## Adjusting the pressure to reach a target volume per atom in W3MoO12 (P4mm)

The question was at which pressure the volume per atom of W3MoO12 (P4mm) comes to 12.934 Å³, within 0.040 Å³. I answered it by calculations with LDA in SIESTA. Please keep in mind that the runs are restricted to 0, 4, 8, 12 and 16 GPa.

At 0 GPa, the first calculation gave 13.634 Å³. With the result too high, I relied on the fact that pressure lowers the volume per atom. That points towards 4 GPa, which gave 13.374 Å³. On a straight line through the two latest runs, the target falls at about 10.8 GPa. The run at 12 GPa, the closest available, gave 12.938 Å³. As this is within the tolerance, no further runs were needed. The search took three runs in total.